For VHI (P6_3/mmc), we seek the pressure that brings the lattice parameter a to 4.70 Å, allowing a deviation of 0.01 Å. The values come from UPET calculations with PET-OMat-S. Calculations are available at 0, 2, 4 and 8 GPa and at no other settings.

A first calculation is made at 8 GPa and returns 4.55 Å. With the current result too low, the next step follows from the fact that pressure usually shortens the lattice parameters. That step is 2 GPa, and its value is 4.69 Å. Here the result agrees with the target of 4.70 Å to within the tolerance, and the search closes after two runs.